Using PET-OMAD-S in UPET, I looked for the strain along [001] under uniaxial stress that brings the volume per atom of NiPtSi2 (Pmc2_1) to 13.17 Å³, to within 0.01 Å³. Keep in mind that we can run it at -4.5, -3, -1.5 and 0 %, and at no other setting.

The first run was at 0 %, with a result of 13.33 Å³.

Up to now the value is too high. It is known that stretching a crystal usually gives it more volume. Following that, the search moves on to −1.5 %, where the result is 13.27 Å³.

The linear estimate from the two latest runs is about −4.0 %. At −4.5 %, the nearest setting available, the result was 13.15 Å³.

The target is between what −4.5 % and −1.5 % gave, so I chose −3 % in between. That gave 13.21 Å³.

So no available setting works here. The results for the neighbouring settings −4.5 % and −3 % bracket 13.17 Å³, but both miss the tolerance. −4.5 % is the closer one, giving 13.15 Å³. If we join the two results with a straight line, it reaches 13.17 Å³ at about −4.0 %.